### Searching crystals that contain zinc for a target band gap

The task is to find, among 11 crystals that contain zinc, a crystal with a band gap of 1.50 eV, to within 0.10 eV, calculating one candidate at a time with PBEsol+D3(BJ) in GPAW. The starting point is a set of structures relaxed with PBEsol, a different method from the one behind these results. Each candidate's mean atomic mass is already available, as listed here:

```
candidate      structure  mean atomic mass (u)
ZnHg3Te4           P-43m                 147.2
Mg3ZnCd2Se3S3       P31m                  58.0
MgZn2SeS2           P3m1                  49.7
Zn2Hg4Te3Se3          Pm                 129.4
ZnF2              rutile                  34.5
Zn2Cu4GeSnSe8         C2                  75.5
Zn2Al5Cu3             Cm                  45.6
Zn4CdSe5             R3m                  76.9
ZnBeS2              P3m1                  34.6
ZnCdO2            Pmc2_1                  52.4
MgZn2Se3            P3m1                  65.3
```

So, going by earlier results for crystals that contain zinc, a higher mean atomic mass mostly means a smaller band gap, and that is how the candidate is chosen.

The first candidate is ZnF2, with a band gap of 3.37 eV. The value lies above the target. A crystal with a higher mean atomic mass should help, so Zn4CdSe5 (76.9 u) is next, giving 0.82 eV. A straight line through the last two results puts the target at a mean atomic mass of about 65.6 u. Among the candidates left, MgZn2Se3 comes nearest with 65.3 u, and it gives 1.44 eV. So the search stops here, since this crystal is the one we were after, found after three runs.